I wanted the shear strain between [1-100] and [0001] at which CoPdO2 (R-3m) has a Fermi velocity of 4.794 ×10⁵ m/s, to within 0.006 ×10⁵ m/s. To find it, I ran rev-vdW-DF2 in CP2K 2026.2. The only settings available for runs are 0, +1.5, +3 and +4.5 %.

I started at +4.5 %, which gives 4.724 ×10⁵ m/s. The next run uses +3 % and gives 4.791 ×10⁵ m/s. I chose it because the first run, made at the extreme setting, gave a result that was too low, so only settings on one side were left. That is close enough to 4.794 ×10⁵ m/s, so I ended the search here.